Search over 12 crystals that contain zirconium for a Young's modulus of 40 GPa, to within 10 GPa. Calculations: PET-OMat-S in UPET 0.3.1, one crystal at a time.

Previously calculated volume per atom per candidate:

| candidate | volume per atom (Å³) |
|---|---|
| Zr2Ru3MoSi3 (Amm2) | 15.375 |
| Zr4TiN5 (C2/m) | 11.688 |
| ZrN (rock salt) | 12.134 |
| Zr4In2FeCo2Ni (Amm2) | 17.204 |
| Zr2HfWSi4 (Pm) | 16.587 |
| ZrAl2 (cubic Laves) | 17.751 |
| Zr3HfSi6Ge2 (C2) | 17.037 |
| Sr3Zr3Co2Ni2 (Cm) | 23.761 |
| SrZrZn4Sb4 (P2/m) | 25.525 |
| Zr3TiAl3Si (Pm) | 18.163 |
| ZrV3N4 (Cmmm) | 9.659 |
| Zr3TiN4 (Pm-3m) | 11.611 |

In earlier results for crystals that contain zirconium, a lower Young's modulus was mostly found together with a larger volume per atom. This steers the choice.

First candidate: Zr4In2FeCo2Ni, Young's modulus 138 GPa. Result above target. Next candidate Sr3Zr3Co2Ni2, whose volume per atom of 23.761 Å³ is larger. It gives 54 GPa. A straight line through the last two results puts the target at a volume per atom of about 24.854 Å³. Nearest of those left is SrZrZn4Sb4, at 25.525 Å³, and it gives 36 GPa. This crystal meets the target of 40 GPa. Search ended after three runs.